For 9 crystals that contain lead, the maximum zone-centre phonon frequency without LO shift is not yet known. The crystal that reaches 580 cm⁻¹, within 30 cm⁻¹, is located by calculating the candidates successively with PBEsol in GPAW.

For each of the candidates, the bulk modulus is already known from previous calculations and is shown below.

```
candidate,structure,bulk modulus (GPa)
Ca2PbN2,I4/mmm,83.7
SiPb3,P-4m2,37.3
RbPbI3,cubic perovskite,17.4
Pb2SeS,R-3m,57.1
SnPbSe2,R-3m,54.9
TlPbBr3,cubic perovskite,22.7
BaPbH6,R-3m,33.6
Sr2TiPbO6,P4/mmm,150.6
ZnPbAsP,P3m1,56.6
```

Earlier results for crystals that contain lead show that those with a higher bulk modulus mostly have a higher maximum zone-centre phonon frequency without LO shift. This guides the choice of candidates.

The search begins with Pb2SeS. Its maximum zone-centre phonon frequency without LO shift is calculated to be 188 cm⁻¹. A higher bulk modulus is called for, as the last value was too low. For Ca2PbN2, with a bulk modulus of 83.7 GPa, the calculation gives 516 cm⁻¹. The value lies below the target. The search therefore turns to Sr2TiPbO6, whose bulk modulus of 150.6 GPa is higher, and obtains 768 cm⁻¹. The search ends without a match. From the results so far and the rule that guided the search, the wanted crystal should have a bulk modulus between 83.7 GPa and 150.6 GPa. None of the untried candidates falls in that range. The closest result was that of Ca2PbN2, at 516 cm⁻¹.